For CsO (Immm), we search for the biaxial strain in the (001) plane that gives a mean nearest-neighbour distance of 2.2405 Å within 0.0010 Å, using r2SCAN in VASP 6.6.1. The data set contains runs at -1.2, 0, +1.2 and +2.4 % only.

The search begins at 0 %, which gives 2.2321 Å. The value so far is too low. Since stretching a crystal usually moves its atoms apart, the search moves to +1.2 %, which gives 2.2378 Å.

The last step goes the right way but not far enough, so the next run moves on to +2.4 %. It gives 2.2439 Å. The search ends without a match. The target of 2.2405 Å lies between the results for the neighbouring settings +1.2 % and +2.4 %, yet both miss the tolerance. Of the two, +1.2 % comes closest with 2.2378 Å. Linear interpolation puts the target at roughly +1.7 %.